A crystal with a set minimum direct gap, chosen from crystals of space group C2/m

The task is to find, among 10 crystals of space group C2/m, a crystal whose minimum direct gap lies within 0.20 eV of 2.01 eV. Candidates are calculated one after the other with GLLB-SC in GPAW 26.7.0. The calculations start from structures that had been relaxed beforehand with PBEsol.

The candidates are listed below together with their known mean atomic masses.

| candidate | mean atomic mass (u) |
|---|---|
| Pb2SeS | 131.4 |
| Rb2MoO4 | 47.3 |
| GaInN2 | 53.1 |
| In2O3 | 55.5 |
| GaInO3 | 46.5 |
| Al2O3 | 20.4 |
| Zn3Sb2S2Cl8 | 52.5 |
| TaInN2O | 68.0 |
| TiMoN2O2 | 34.0 |
| Ga2O3 | 37.5 |

Since earlier results for crystals of space group C2/m show that those with a higher mean atomic mass mostly have a smaller minimum direct gap, the mean atomic mass of each candidate offered a guide to where its minimum direct gap would lie.

1. Starting with TiMoN2O2, the calculation gives 3.00 eV.
2. The result lies above the target. The next candidate therefore has a higher mean atomic mass: GaInO3, at 46.5 u, which gives 4.00 eV.
3. The rule of thumb does not hold for GaInO3, whose result moved away from the target. Other factors besides the mean atomic mass play a part, and the search goes on. With the value too high, a candidate with a higher mean atomic mass follows. TaInN2O, whose mean atomic mass is 68.0 u, gives 2.04 eV.

This matches the target of 2.01 eV, so the search stops with this crystal.